# Screening of point defects in crystals that contain tin for a target maximum gap near the Fermi level

A maximum gap near the Fermi level of 0.33 eV, to within 0.05 eV, is sought among 11 point defects in crystals that contain tin. One candidate at a time is calculated with r2SCAN in GPAW 26.7.0. In the following table, the change in volume per atom known from earlier calculations is shown for each candidate.

| candidate | crystal structure | defect | change in volume (%) |
|---|---|---|---|
| HfGeSn2O8 | Immm | In-doped, cell of 24 atoms | 1.46 |
| SnPbTeSe | R3m | 14.3% Cl | 2.37 |
| GeSnTeS | R3m | 14.3% P | -0.58 |
| SnC | zinc blende | Ga-doped, cell of 32 atoms | -1.30 |
| Si3Sn | P-4m2 | Ga-doped, cell of 32 atoms | -1.36 |
| GeSn3O8 | Immm | Cl-doped, cell of 24 atoms | 7.96 |
| Cu2ZnSnS4 | I-4 | 25% Cl | 4.94 |
| Si3Ge4Sn | P-43m | Al-doped, cell of 32 atoms | -1.16 |
| Si2GeSnO8 | Pm | 12.5% F | 13.40 |
| NaSnN | P6_3mc | 25% Sb | -0.37 |
| SiGe2Sn | I-42d | Sb-doped, cell of 32 atoms | 2.15 |

In earlier results for point defects in crystals that contain tin, the change in volume per atom and the maximum gap near the Fermi level mostly rise together: a larger change in volume per atom is accompanied by a larger maximum gap near the Fermi level. The choice of candidates follows this trend.

A first calculation is made for Cu2ZnSnS4 with 25% Cl, giving 1.39 eV. Too high a value calls for a smaller change in volume per atom, and Ga-doped Si3Sn, with -1.36 %, is calculated next, yielding 0.35 eV. The search is ended here, since this crystal is the one sought. It was found after two runs.